Out of 11 crystals that contain arsenic, we want the one with a maximum zone-centre phonon frequency without LO shift of 619 cm⁻¹, within 10 cm⁻¹. Calculations use PBEsol in VASP and treat one candidate at a time. Previous calculations have already given the mean nearest-neighbour distance of all candidates, summarised below.

| candidate | mean nearest-neighbour distance (Å) |
|---|---|
| RuSbAs (Pmn2_1) | 2.5025 |
| Cs2AgAsCl6 (Fm-3m) | 2.7410 |
| GaSbAs2 (R3m) | 2.5240 |
| B3BiSbAs (P3m1) | 2.1759 |
| In4AsP2N (R3m) | 2.4132 |
| Al3BAs4 (R3m) | 2.3127 |
| Ga6As5P (P3m1) | 2.4241 |
| CaGaAsO (P6_3mc) | 2.1266 |
| CaBe2As2 (P-3m1) | 2.4350 |
| Al3InAs2P2 (Pmm2) | 2.4255 |
| WAs2 (C2/m) | 2.5407 |

Among crystals that contain arsenic, a larger mean nearest-neighbour distance has so far mostly gone with a lower maximum zone-centre phonon frequency without LO shift. This guides the choice of the next candidate.

The first candidate is B3BiSbAs, and its maximum zone-centre phonon frequency without LO shift comes out as 661 cm⁻¹. That is too high, so the next candidate has a larger mean nearest-neighbour distance: Al3BAs4, with 2.3127 Å. It gives 625 cm⁻¹. This is the crystal that meets the target of 619 cm⁻¹, so the search is complete.